## Finding the pressure that gives AlP (zinc blende) a chosen band gap

My aim was to find the pressure for which the band gap of AlP (zinc blende) comes to 2.282 eV with an accuracy of 0.006 eV. I did this with G0W0@LDA in ABINIT. Before these calculations, I had relaxed the crystal structures with PBEsol. My calculations are limited to the settings 0, 2, 4, 6 and 8 GPa.

For a starting point I chose 0 GPa. This gave 2.406 eV. Since I had started at one end of the range and the result was too high, I could only move in one direction. I chose 2 GPa next, and it gave 2.353 eV. Using the last two runs for a linear estimate, I expected the target at roughly 4.7 GPa. At 4 GPa, the closest setting I had, the result was 2.324 eV.

I drew a straight line through my last two results, which crosses the target near 6.9 GPa. The nearest setting available was 6 GPa, giving 2.296 eV. To go further in the same direction, I ran 8 GPa next and obtained 2.266 eV. I found no setting that works. The neighbouring settings 6 GPa and 8 GPa give results on either side of 2.282 eV, yet both are outside the tolerance. Of the two, 6 GPa comes closest with 2.296 eV, and a linear estimate puts the target at about 6.9 GPa.